Runs with PBE in VASP are used to determine the strain along [001] under uniaxial stress at which Cu3Ag3Sn2 (Pm) has a mean nearest-neighbour distance of 2.7892 Å, within 0.0006 Å. Results can only be obtained for -1, 0, +1 and +2 %.

The search begins at +1 %, which gives 2.7944 Å. At this stage the result is too high. It is known that stretching a crystal usually moves its atoms apart, so the search moved to -1 %, which gave 2.7828 Å. A straight line through the last two runs reaches the target at about +0.1 %. The nearest available setting is 0 %, which gives 2.7895 Å. This meets the target within the tolerance, so the search is complete after three runs.